For CrSi2 (P6_222), the volume per atom should reach 12.021 Å³, give or take 0.007 Å³. The setting varied is the strain along [0001] under uniaxial stress, and each run uses SevenNet-0 in SevenNet. Runs are available only at the following settings: 0, +1, +2 and +3 %.

The first calculation is done at 0 % and comes out at 11.891 Å³. At this point the value is too low. We know that stretching a crystal usually gives it more volume. Following that, the next choice is +1 %, and the result is 11.928 Å³.

From a straight line through the two latest results, the target should be reached at roughly +3.5 %. At +3 %, the nearest setting available, the result is 12.025 Å³. The result lies within the tolerance, and the search is finished.